This part of the report searches 10 crystals that contain silicon for one with a band gap of 1.385 eV, within 0.200 eV, and the band gap of each candidate is calculated in turn with r2SCAN+D3(BJ) in VASP 6.6.1. All calculations were done on structures that had previously been relaxed with PBEsol.

The table below lists the known mean atomic mass of all the candidates.

```
candidate          mean atomic mass (u)
ZnSiH2O4 (Pm)                        20
Mg2SiGeO6 (R3)                       25
CdSiH2O4 (Pm)                        26
CuSiH2O4 (Pm)                        20
InSi (wurtzite)                      71
SiGeO4 (P6_3mc)                      27
In2CdSiO6 (P-6m2)                    47
La3Si2 (P4/mbm)                      95
HgSiH2O4 (Pm)                        37
InSi (rock salt)                     71
```

For crystals that contain silicon, earlier results indicate that a higher mean atomic mass usually goes together with a smaller band gap. This helped in deciding which candidate to try.

The first calculation was done for La3Si2, and the result is 0.000 eV.

The result is too low, which points to a lower mean atomic mass. The next candidate is therefore InSi (wurtzite), with a mean atomic mass of 71 u, and it gives 0.000 eV.

Since the result is too low, I chose a crystal with a lower mean atomic mass next, namely In2CdSiO6 (47 u), and it gives 0.000 eV.

This is too low, so the next candidate should have a lower mean atomic mass: CdSiH2O4, with a mean atomic mass of 26 u, which gives 2.899 eV.

A linear estimate from the last two results places the target near a mean atomic mass of 37 u. Among the candidates left, HgSiH2O4 is closest at 37 u, and its result is 1.280 eV.

That is within the tolerance, which identifies this crystal as the one being searched for.